This section locates, by r2SCAN calculations in VASP, the pressure for which the density of Si4Ge5Sn2C (Cm) equals 4.984 g/cm³ within 0.020 g/cm³. Calculations are available only at 0, 2, 4 and 6 GPa.

Starting at 0 GPa, we obtain 4.681 g/cm³. It is known that pressure raises the density. As the result was too low, the search moved to 2 GPa and obtained 4.795 g/cm³. A straight line through the two most recent points meets the target near 5.3 GPa. The run at 6 GPa, the nearest possible setting, yields 4.998 g/cm³. With this, the search for 4.984 g/cm³ is complete after three runs.

All runs are collected in the table below, in the order of execution.

| pressure (GPa) | density (g/cm³) |
|---|---|
| 0 | 4.681 |
| 2 | 4.795 |
| 6 | 4.998 |